## Which share of Mg replaced by Zn gives Mg4SiSnO8 (F-43m) the shear modulus we want?

In this exercise, we look for the share of Mg replaced by Zn at which Mg4SiSnO8 (F-43m) has a shear modulus of 54.45 GPa, to within 1.00 GPa. The calculations use PBEsol in the unnamed code. The settings you can choose from are 25, 50, 75 and 100 %, and nothing in between can be run.

At 100 %, the first calculation gives 47.31 GPa.

Our first run sat at the end of the range of settings, and its value came out too low. Only settings on one side remain, so we try 50 % next, which gives 61.97 GPa.

Fitting a straight line through the last two runs gives about 76 % for the target. The next run is therefore at 75 %, the nearest available setting, and gives 54.18 GPa.

This lies within the tolerance of the target, so no further runs are needed.